Using SevenNet-0 in SevenNet, runs at several settings of the biaxial strain in the (001) plane are made until the volume per atom of SrCa3Zn2N4 (Amm2) lies within 0.1 Å³ of 17.6 Å³. Calculations are available only at -0.75, 0, +0.75 and +1.5 %.

At 0 %, the first run yields 17.2 Å³. It is known that stretching a crystal usually gives it more volume. With the value so far too low, the search moves to +1.5 %, which yields 17.6 Å³. The result lies within the tolerance, so the search stops here.